For Ga3InO6 (Cm), the share of Ga replaced by Al is sought at which the volume per atom equals 11.91 Å³ within a tolerance of 0.05 Å³. The calculations use PBE in VASP 6.6.1. At settings other than 0, 16.7, 66.7, 83.3 and 100 %, no runs could be done.

The search begins at 66.7 %, where the result is 11.31 Å³. As the value is too low and its dependence on the setting is not yet known, a second calculation is performed at 100 %. It yields 10.89 Å³. By a linear estimate based on the last two runs, the target lies at about 19 %. The next run is therefore at 16.7 %, with the result 11.70 Å³. The change was in the right direction but insufficient, so the setting is moved further to 0 %. This gives 11.92 Å³. This result is close enough to the target of 11.91 Å³, so the search stops here, after four runs in total.